## CdTe (wurtzite): the thickness of a film with (10-10) faces for a given ionisation energy

The question is which thickness of a film with (10-10) faces brings the ionisation energy of CdTe (wurtzite) to 5.360 eV within 0.006 eV. It is answered by runs with revPBE in PySCF. The geometries come from an earlier relaxation with PBE. The available settings are limited to 4, 8.1, 12.1 and 16.2 Å.

The search begins at 8.1 Å, which gives 5.294 eV. The result lies below the target. The direction is not yet known from a single run. A second run at 12.1 Å gives 5.262 eV. The last step went the wrong way. The next run is on the other side, at 4 Å. It gives 5.362 eV. This meets the target of 5.360 eV. The search took three runs.

The table lists each run described above, in order.

| thickness (Å) | ionisation energy (eV) |
|---|---|
| 8.1 | 5.294 |
| 12.1 | 5.262 |
| 4 | 5.362 |